Which share of Se replaced by S brings PdSe2 (Pa-3) to the wanted density?

We look for the share of Se replaced by S at which the density of PdSe2 (Pa-3) reaches 7.5 g/cm³, within 0.1 g/cm³, and answer this with PET-OMAD-S calculations in UPET. At present the workflow accepts just the settings 0, 37.5, 50, 87.5 and 100 %.

At 50 %, the first calculation yields 6.7 g/cm³. We are below the target, but one result cannot show the direction. A second run at 100 % gives 5.6 g/cm³. A linear estimate from the last two runs puts the target near 14 %. We run the nearest available setting, 0 %, and get 7.5 g/cm³. This lies within the tolerance, and the search closes after three runs.